**Finding a crystal with a set density among crystals that contain oxygen**

I have 9 crystals that contain oxygen to choose from, and I want one with a density of 7.046 g/cm³ within 0.100 g/cm³. I compute the density for one candidate at a time, with LDA in SIESTA. For every candidate I already have the mean atomic mass, given in this table.

```
candidate	structure	mean atomic mass (u)
ZrSiO4	F-43m	30.55
Ba2TiPbO6	Fm-3m	62.57
Ba3In2O5F2	I4/mmm	63.30
Sr2VAlO6	Fm-3m	34.92
ScTa2AlO8	P2	46.82
Ba3Sc2O5F2	I4/mmm	51.66
NaBiO3	R3c	55.99
SnPbO3	cubic perovskite	74.78
MgZrO3	P4mm	32.71
```

To choose the next candidate, I relied on earlier results for crystals that contain oxygen: in these, a higher mean atomic mass mostly comes with a higher density.

1. First I calculated SnPbO3, and the density is 9.281 g/cm³.
2. Since the result is too high, I moved to NaBiO3, whose mean atomic mass is lower at 55.99 u. The result is 7.070 g/cm³.

I therefore ended the search here, since this is the crystal I set out to find.